The question here is at which biaxial strain in the (001) plane the density of Co3NiSi8 (C2/m) reaches 4.93 g/cm³, within 0.01 g/cm³. I answered it with PBE calculations in CP2K. The calculations can only be done at -1, -0.5, 0, +0.5 and +1 %.

A first run is made at −0.5 %. It gives 4.98 g/cm³. So far the result is too high. Since stretching a crystal usually lowers its density, the next setting should be +0.5 %. The run with +0.5 % gives 4.93 g/cm³. The result matches 4.93 g/cm³ within the tolerance. So the search stops after two runs.